### A worked example: the transverse strain of BaVO3 (cubic perovskite) as a function of the strain along [111] under uniaxial stress

Using PBEsol in VASP, we will search for the strain along [111] under uniaxial stress at which the transverse strain of BaVO3 (cubic perovskite) comes to 0.3 %, allowing a deviation of 0.1 %. You cannot pick any value you like here. Runs are possible at -3, -1.5, +1.5 and +3 %, and at no other settings.

The first calculation, at +3 %, gives -0.6 %. So far the value is too low. Since a crystal that is stretched in one direction usually shrinks across it, the next setting should lie on the side this points to, so we try -1.5 %. It gives 0.3 %. That is within the tolerance of the target, so the search is finished.